The question here is at which strain along [100] under uniaxial stress the transverse strain of OsP2 (Pnnm) comes to -0.7 %, to within 0.1 %. Calculations with MACE-MPA-0 in MACE 0.3.16 are used to find it. The settings open to us are limited to -2, -1, +1 and +2 %, so only these can be considered.

Our starting point is -1 %. There the result is 0.4 %. The result is too high. Physics helps with the next choice here: a crystal that is stretched in one direction usually shrinks across it. Following this, we move to +2 %, which gives -0.7 %. This value is close enough to the target, so the search is finished.